Screening films with (11-20) faces for a target ionisation energy

Which of 13 films with (11-20) faces has an ionisation energy of 5.54 eV, within 0.10 eV? The ionisation energy is calculated with r2SCAN in the unnamed plane-wave code, one candidate at a time. Relaxation of the structures had been done with PBEsol ahead of these runs.

Earlier calculations give the band gap of each candidate:

```
candidate         crystal structure                     film  band gap (eV)
Mg2Zn3S5(11-20)                 R3m                    5.8 Å            3.4
GaIn2Sb3(11-20)                P3m1                    6.8 Å            0.3
Sn(11-20)                       R-3          7.0 Å, H-capped            1.0
MgGaInO4(11-20)                 R3m                    5.0 Å            2.1
MgCdSeS(11-20)                 P3m1                    8.3 Å            2.9
ZnHgTeSe(11-20)                 R3m                    4.3 Å            1.9
CaCdGeP2(11-20)              P6_3mc                    4.0 Å            0.7
SiGe2C(11-20)                  P3m1                    8.8 Å            0.1
HfSiC2(11-20)                     –  10 Å, Hf at the surface            1.0
ScZnInO4(11-20)                 R3m                    8.5 Å            2.4
SrZn2Sb2(11-20)               P-3m1                    6.7 Å            0.7
Al2InAsP2(11-20)               P3m1                    4.0 Å            2.3
Zn4Se3S(11-20)                  R3m                    9.8 Å            2.5
```

The choice is guided by earlier results for films with (11-20) faces: where the band gap is larger, the ionisation energy is mostly higher too.

1. The first candidate is Sn(11-20), and its ionisation energy comes out as 4.87 eV.
2. That is too low, so a crystal with a larger band gap is next: ZnHgTeSe(11-20), whose band gap is 1.9 eV. It gives 5.56 eV.

The search ends here, after two runs: this crystal meets the target, 5.54 eV.